## Locating a target formation energy among crystals of space group Pnma

Among 13 crystals of space group Pnma, one with a formation energy of −2.636 eV/atom, within 0.090 eV/atom, is sought. The formation energy is calculated for one candidate after another with r2SCAN in VASP 6.6.1.

For every candidate, the mean atomic mass is already available, as listed below.

| candidate | mean atomic mass (u) |
|---|---|
| PtSi | 111.6 |
| BiSI | 122.6 |
| ZnSbS | 73.1 |
| ZnBiS | 102.1 |
| MoP | 63.5 |
| RhGe | 87.8 |
| KTaO3 | 53.6 |
| VO2 | 27.6 |
| ZnAgF3 | 46.0 |
| AlIr | 109.6 |
| CaF2 | 26.0 |
| LaGe | 105.8 |
| ZnAsS | 57.5 |

Among crystals of space group Pnma, a higher formation energy is mostly seen where the mean atomic mass is higher, according to earlier results. This guides the selection.

1. As the first candidate, ZnSbS is calculated, and its formation energy comes out as −0.359 eV/atom.
2. As the value is too high, CaF2 is calculated next, its mean atomic mass being lower at 26.0 u. The result is −4.226 eV/atom.
3. A mean atomic mass of about 45.4 u is estimated for the target by a straight line through the last two points. ZnAgF3, with 46.0 u, comes nearest and yields −2.037 eV/atom.
4. The value lies above the target. The next candidate, VO2, has a lower mean atomic mass (27.6 u) and yields −2.608 eV/atom.

This crystal matches the target of −2.636 eV/atom, and the search is stopped.